For TaAl2Ni (I-4m2), the strain along [110] under uniaxial stress is varied until the density reaches 8.680 g/cm³ within 0.006 g/cm³. Each run is an LDA calculation in Quantum ESPRESSO. At present, the runs are limited to 0, +1, +2 and +3 %.

At 0 %, the starting run gives 8.720 g/cm³. So far the result is too high, and stretching a crystal usually lowers its density. This points to +1 % as the next setting. It gives 8.680 g/cm³. That result is close enough to 8.680 g/cm³, and the search stops after two runs.